Which of 12 crystals that contain sulfur has a mean nearest-neighbour distance of 2.58 Å, within 0.03 Å? Candidates are calculated one at a time with r2SCAN in VASP.

Each candidate is listed below with its known mean atomic mass.

| candidate | mean atomic mass (u) |
|---|---|
| ZnHgTeS (Pmm2) | 106.41 |
| Cd5TeSe2S2 (I-4m2) | 91.17 |
| ZnAg2HgAs2S6 (P1) | 68.66 |
| CsRbS (P4/nmm) | 83.48 |
| InCuSeS (I2_12_12_1) | 72.35 |
| Mg4PbSe2S3 (I4mm) | 55.85 |
| Ni6SbS2 (I4mm) | 59.78 |
| Cd5Te4S (R3m) | 110.45 |
| InAgS2 (I-42d) | 71.70 |
| Sc2ZnS4 (spinel) | 40.50 |
| Pb2TeS (R-3m) | 143.51 |
| Na2Ag4S3 (C2/m) | 63.74 |

Earlier results for crystals that contain sulfur show that those with a higher mean atomic mass mostly have a larger mean nearest-neighbour distance. This was used to guide the choice.

1. Pb2TeS is calculated first. Its mean nearest-neighbour distance is 3.08 Å.
2. Because the result is too high, Cd5TeSe2S2 is calculated next, as its mean atomic mass of 91.17 u is lower. It gives 2.63 Å.
3. A straight line through the last two results puts the target at a mean atomic mass of about 85.35 u. Of the crystals left, CsRbS comes nearest, at 83.48 u, and gives 3.26 Å.
4. The value for CsRbS is further from the target than expected from its mean atomic mass, which shows that mean atomic mass is not all that counts. Since the value is too high, the next candidate should have a lower mean atomic mass. Sc2ZnS4 (40.50 u) is chosen and gives 2.42 Å.
5. A straight line through the last two results puts the target at a mean atomic mass of about 48.69 u. Of the candidates left, Mg4PbSe2S3 comes nearest, with 55.85 u, and it gives 2.59 Å.

This crystal is therefore the one that was looked for.